**Searching among crystals that contain tantalum for a target density**

The question is which of 12 crystals that contain tantalum reaches a density of 9.6 g/cm³, to within 0.4 g/cm³. Each candidate is calculated in turn using SevenNet-0 in SevenNet.

Each candidate's mean atomic mass is known in advance and is given in the following table.

\begin{tabular}{lrr}
\hline
candidate & structure & mean atomic mass (u) \\
\hline
TaNb5C6 & P-62m & 60 \\
TaNbP2 & Pmm2 & 84 \\
Ta3AgW4 & Pm & 173 \\
Ba2TaAlO6 & Fm-3m & 58 \\
Ti3TaMn4 & Fmmm & 68 \\
Ta2VRu3Si3 & Amm2 & 89 \\
ZrTa2N3 & I4/mmm & 83 \\
LuTaO4 & Cmmm & 70 \\
TaW2 & I4/mmm & 183 \\
TiTaSn2O6 & Fm-3m & 56 \\
KLiTa2O6 & C2 & 50 \\
SrTaPbBiO6 & Amm2 & 78 \\
\hline
\end{tabular}

For crystals that contain tantalum, earlier results show that a higher mean atomic mass mostly goes with a higher density, and the choice of candidates followed this trend.

Starting with KLiTa2O6, the calculated density is 5.9 g/cm³.

The result is below the target, so we choose a crystal with a higher mean atomic mass, namely Ta2VRu3Si3 (89 u). It gives 10.1 g/cm³.

A straight line through the last two results puts the target at a mean atomic mass of about 84 u. Of the remaining candidates, TaNbP2 comes nearest (84 u), and it gives 8.7 g/cm³.

The search ends here without a match. After three runs, the results and the search rule place the mean atomic mass of the wanted crystal between 84 u and 89 u, but no remaining candidate falls in that interval. Ta2VRu3Si3 came closest at 10.1 g/cm³.